## Locating the biaxial strain in the (100) plane that gives MgWO4 (P2/c) a chosen effective electron mass

This brief seeks the biaxial strain in the (100) plane that brings the effective electron mass of MgWO4 (P2/c) to 2.20 mₑ within 0.01 mₑ, using r2SCAN in VASP 6.6.1. No settings other than -0.8, 0, +0.8 and +1.6 % are available for calculation.

The search starts at 0 %, which gives 2.26 mₑ. As the value is too high and the direction is not yet known, the next run is at -0.8 %. It yields 2.20 mₑ. That is close enough to 2.20 mₑ, and the search finishes here.